Let me now determine at which share of Ca replaced by Cd the Debye temperature of CaF2 (fluorite) equals 365.82 K to within 8.00 K. I calculate it with PBEsol, running VASP 6.6.1. I can only run the calculation at 0, 25, 50, 75 and 100 %, so I will restrict the search to these settings.

Starting at 25 %, I find 437.59 K. Too high, then. I do not yet know which way to move, so I try 50 %, which gives 387.15 K. Right direction, too small a step. Moving on to 75 %, I find 349.04 K. I end the search without a match. Settings 50 % and 75 % bracket 365.82 K, yet both miss it by more than the tolerance. I report 75 %, the closer one, with 349.04 K, and note that linear interpolation puts the target near 64 %.